## Finding the strain along [001] under uniaxial stress that gives AlGa3O6 (Cm) the wanted volume per atom

Here we search for the strain along [001] under uniaxial stress that gives AlGa3O6 (Cm) a volume per atom of 10.293 Å³, within 0.007 Å³. Each run is a calculation with SevenNet-0+D3(BJ) in SevenNet. We can only run the calculations at the following settings: -2, -1, 0, +1 and +2 %. Values in between are not available.

Our first run is at 0 %. It gives 10.362 Å³. Our result is too high, so we need to move the setting. We know that stretching a crystal usually gives it more volume. That points us to -1 %, which gives 10.327 Å³. A linear estimate based on the last two runs points to about -2.0 %. At -2 %, the nearest available setting, the result is 10.290 Å³. This result is within the tolerance, and we are done after three runs.